### Screening crystals that contain zirconium for a chosen minimum direct gap

Which of 15 crystals that contain zirconium has a minimum direct gap of 1.161 eV, within 0.200 eV? The search answers this by calculating one candidate at a time with r2SCAN in VASP 6.6.1.

The following table gives the formation energy of each candidate. The values come from earlier calculations.

```
candidate         formation energy (eV/atom)
NaLaZr2O6 (Imm2)                      −3.514
ZrHf2SiO8 (R3m)                       −3.257
Zr2HfO6 (I4/mmm)                      −3.779
ZrAl2Ru (F-43m)                       −0.580
ZrHfSe4 (Pmmn)                        −1.246
ZrTiPb2O6 (Pmm2)                      −2.663
ZrHf2Pb3O9 (Cm)                       −2.827
ZrSiGe2O6 (Pmm2)                      −2.198
ZrHf3O8 (Pm-3m)                       −3.820
ZrHfO4 (P-4m2)                        −3.827
ZrHfGe2O8 (Pm)                        −2.742
ZrSe2 (Pca2_1)                        −1.434
LiZrAlPd (F-43m)                      −0.688
SrZrO2 (R3m)                          −2.659
ZrHfO4 (P-42_1m)                      −3.816
```

For crystals that contain zirconium, earlier results link formation energy and minimum direct gap. A higher value of one mostly comes with a lower value of the other. The choice of candidates follows this.

ZrHfO4 (P-42_1m) is calculated first. It gives 4.306 eV. Too high a value calls for a higher formation energy. The next candidate is ZrSe2, at −1.434 eV/atom. The result is 1.116 eV. The tolerance is met. The search ends after two runs.